Question: at which biaxial strain in the (001) plane does the volume per atom of TaNb3AsP3 (Cm) reach 16.024 Å³, within 0.050 Å³? Calculations with PET-MAD-S 1.6 in UPET 0.3.1 answer it. Runs are possible only at -4.5, -3, -1.5 and 0 %.

Starting at 0 %, the calculation returns 16.316 Å³.

With the value too high, the search turns to -3 %, because stretching a crystal usually gives it more volume. The run gives 15.710 Å³.

A straight line through the last two runs reaches the target near -1.4 %. The nearest available setting is -1.5 %, which gives 16.009 Å³.

With this result inside the tolerance, the search ends. It takes three runs in all.